At what biaxial strain in the (001) plane does CsAuBr3 (I4/mmm) have a band gap of 0.435 eV, to within 0.010 eV? I find out with calculations in VASP 6.6.1, using revTPSS. For this question I am restricted to runs at -2.4, -1.6, -0.8 and 0 %.

At 0 % the result is 0.592 eV.

I began at an extreme setting, and the value came out too high. That leaves the settings on a single side, and of these I take -1.6 % next. The result is 0.438 eV. This is within the tolerance, so I stop here.